**Adjusting biaxial strain in the (100) plane to reach a chosen effective electron mass in Li4TaAlO6 (Amm2)**

Goal for Li4TaAlO6 (Amm2): find the biaxial strain in the (100) plane that gives an effective electron mass of 1.382 mₑ, to within 0.010 mₑ. Runs are done in VASP at the PBEsol level. We can set up runs at -3, -1.5, 0, +1.5 and +3 % and at no other setting.

Run 1, at -1.5 %, yields 1.317 mₑ. The value is below the target. To learn the direction, -3 % is tried next and gives 1.276 mₑ. A straight line through the last two runs reaches the target at about +0.9 %. The nearest available setting is +1.5 %, which gives 1.429 mₑ. Straight-line estimate: +0.1 %. The run at 0 %, nearest to it, yields 1.387 mₑ. Result accepted: 0 % gives 1.387 mₑ, close enough to 1.382 mₑ, after four runs.